Finding a crystal with the right band gap among crystals of three elements

Using rSCAN in GPAW, we calculate the band gap of one candidate at a time, looking among 9 crystals of three elements for one that gives 3.3 eV within 0.1 eV. The structures used here were relaxed beforehand with HSE06, another method. We already have the mean atomic mass for all the candidates, as listed here.

| candidate | mean atomic mass (u) |
|---|---|
| YVO4 (I4_1/a) | 34.0 |
| ScCuS2 (I-42d) | 43.2 |
| YAsO3 (R3m) | 42.4 |
| PbGeO3 (cubic perovskite) | 65.6 |
| Ga2PN (Cm) | 46.1 |
| ZnSnP2 (I-42d) | 61.5 |
| KNbO3 (P4mm) | 36.0 |
| Ga3BN4 (P-43m) | 34.5 |
| InAsO3 (R3m) | 47.5 |

Among crystals of three elements, earlier results show that the band gap is mostly smaller when the mean atomic mass is higher. This guides our choice of candidate.

1. Our first calculation is for KNbO3, with a result of 2.0 eV.
2. We are below the target, so we go to YVO4, whose mean atomic mass of 34.0 u is lower. This gives 3.3 eV.

We are now close enough to the target of 3.3 eV, and this crystal is the one we wanted.